This section determines the strain along [11-20] under uniaxial stress that gives MoSeS (P-3m1) a band gap of 0.668 eV, within 0.006 eV, from rev-vdW-DF2 calculations in VASP. The available settings are limited to -1.5, -1, -0.5 and 0 %.

Our starting point is -0.5 %, with a result of 0.710 eV. The result lies above the target, so we probe -1.5 % to see which way the value moves. This run gives 0.791 eV. The last two runs define a straight line that meets the target at about +0.02 %. We therefore calculate at 0 %, the nearest option, which gives 0.671 eV. This satisfies the tolerance, and the search concludes.